## The minimum direct gap across crystals that contain sulfur and the search for a target value

Which of 9 crystals that contain sulfur reaches a minimum direct gap of 3.17 eV within 0.10 eV? We answer this by calculating each candidate in turn with G0W0@PBEsol in VASP 6.6.1. The structures come from a prior relaxation with PBEsol.

The following table lists the mean atomic mass, known beforehand for every candidate.

```
candidate    structure  mean atomic mass (u)
Al2S3             R-3c                  30.0
Ge2TeS              Cm                  76.2
KInS2             R-3m                  54.5
Zn3CdTeS3         P3m1                  66.5
NaCuS           P4/nmm                  39.5
TaCu3S4          P-43m                  62.5
VCu3S4           P-43m                  46.2
CdS        zinc blende                  72.2
ZnBeS2           P-4m2                  34.6
```

Earlier work on crystals that contain sulfur shows the minimum direct gap mostly falling as the mean atomic mass rises, so candidates with a higher mean atomic mass are expected to have a smaller minimum direct gap.

CdS comes first and gives 1.88 eV. The result falls short of the target. We therefore pick KInS2, whose mean atomic mass is lower at 54.5 u, and obtain 3.18 eV. This crystal is the one the search looks for, so it ends here.